### Search over isotropic strain for a chosen pressure in Mg2Sn (Fm-3m)

For Mg2Sn (Fm-3m), the isotropic strain giving a pressure of -0.7 GPa within 0.2 GPa is sought by calculation (PBEsol, the unnamed code). The calculations can be done at -3, -2.5, -2, -1.5, -1, -0.5, +0.5, +1, +1.5, +2, +2.5 and +3 % and at no other settings.

Initial setting +2 %. Result: -2.3 GPa.

So far the value is too low. The next run uses -0.5 %, chosen because compressing the lattice raises the pressure. It gives 0.7 GPa.

Straight-line estimate: +0.67 %. Next run at the nearest available setting, +0.5 %. Result -0.6 GPa.

The target was -0.7 GPa, and this result is within tolerance. Done.